### Setting the band gap of Ga5SbAs2P2 (I-4m2) by adjusting the biaxial strain in the (001) plane

At which biaxial strain in the (001) plane does the band gap of Ga5SbAs2P2 (I-4m2) reach 0.364 eV, within 0.010 eV? Calculations with optB88-vdW in CP2K answer this. Before these calculations, the structures had been relaxed with PBEsol. The available settings are 0, +1.2, +2.4 and +3.6 %, and no other values can be run.

At 0 %, the first calculation gives 0.408 eV. Next comes +2.4 %, which gives 0.330 eV. It is chosen because the first run, made at the extreme setting, gave a value that was too high, so only settings on the opposite side are left to try. From a straight line through the two latest points, the target should be near +1.4 %. At +1.2 %, the nearest possible setting, we get 0.371 eV. No more runs are needed, since this result is within the tolerance of the target.